We search 12 sheets that contain tellurium for one with an electron affinity of 3.78 eV to within 0.04 eV, running HSE06 calculations in VASP one candidate at a time. All calculations start from structures relaxed earlier with r2SCAN. Earlier work has given us the band gap for all candidates, shown in the following table.

```
candidate	band gap (eV)
Mo2TeSe2S	1.9
WMoTe3S	1.4
WTe2	1.4
Zr2TeSeS2	0.6
Pb3Bi2Sb4Te12	1.2
PbSb2Te4	1.1
Bi2Sb4Te6Se3	1.0
Bi5SbTe9	1.2
ThTe3	1.4
W2Te3S	1.5
GaBi2SbTe6	0.8
CdBi2Te4	1.3
```

Earlier results for sheets that contain tellurium show that those with a larger band gap mostly have a smaller electron affinity. We use this to guide the choice.

First up is ThTe3. Its electron affinity is 4.57 eV. That is too high, so the next candidate should have a larger band gap: Mo2TeSe2S, with 1.9 eV. It gives 3.80 eV. That meets the target of 3.78 eV, and this crystal is the one we were after.